### Searching crystals that contain lithium for a target band gap

We search 8 crystals that contain lithium for a band gap of 6.7 eV within 0.2 eV, running HLE16 in VASP for one candidate after another. Structures come from an earlier relaxation with HSE06. The table below lists the known mean atomic mass for every candidate.

| candidate | mean atomic mass (u) |
|---|---|
| Li6PClO5 (F-43m) | 14.5 |
| Na5LiSb2 (P4/mmm) | 45.7 |
| Li6PIO5 (F-43m) | 21.5 |
| NaLi2Sb (Heusler) | 39.7 |
| Li3Sb (Fm-3m) | 35.6 |
| Na2LiSb (Heusler) | 43.7 |
| Li6PBrO5 (F-43m) | 17.9 |
| Li2LaAlO4 (C2/m) | 30.5 |

Among crystals that contain lithium, a higher mean atomic mass has mostly gone with a smaller band gap in earlier results. The search uses this to pick candidates. The search begins with Li6PClO5, whose band gap is 7.0 eV. Above the target, so the search turns to a higher mean atomic mass. Li6PBrO5, at 17.9 u, yields 6.8 eV. This crystal matches the target of 6.7 eV, and the search ends after two runs.